**Selecting a crystal by effective hole mass from crystals that contain scandium**

This section looks among 12 crystals that contain scandium for one whose effective hole mass lies within 0.070 mₑ of 0.280 mₑ. Each candidate was calculated in turn with mBJ in VASP 6.6.1. Before these calculations, I relaxed the crystal structures with r2SCAN. For each candidate, the band gap was already available from earlier calculations. These values are as follows.

| candidate | structure | band gap (eV) |
|---|---|---|
| YScNb2O8 | P2 | 4.3 |
| YScAl2O6 | P-3m1 | 5.4 |
| YSc2Al3N6 | P2/m | 1.7 |
| Sc3Al2InN6 | Cm | 2.1 |
| Sc3AlN4 | P2_1/m | 1.3 |
| Sc3AlIn3N7 | Cm | 2.2 |
| ScTaPb2O6 | Amm2 | 3.7 |
| ScAu2BiO4 | P-3m1 | 2.0 |
| LaSc5Al2O12 | Cm | 5.0 |
| YSc3Al2N6 | Pm | 1.9 |
| Y3Sc3Ta2O14 | C2 | 4.7 |
| ScPdP | half-Heusler | 0.7 |

For crystals that contain scandium, earlier results indicate that the effective hole mass is mostly larger where the band gap is larger. I chose the candidates accordingly.

I began with ScTaPb2O6, which gave 0.723 mₑ. This is too high, so I turned to a crystal with a smaller band gap: Sc3AlIn3N7, whose band gap is 2.2 eV. It gave 0.835 mₑ. With Sc3AlIn3N7, the value moved away from the target instead of toward it, so the band gap cannot be the only factor. To bring the value down, I chose Sc3AlN4, whose band gap is smaller at 1.3 eV. Its result was 0.480 mₑ. A straight line through the last two results put the target at a band gap of about 0.8 eV. Of the remaining candidates, ScPdP came nearest (0.7 eV) and gave 0.233 mₑ. With this result inside the tolerance, this crystal is the one sought, found after four runs.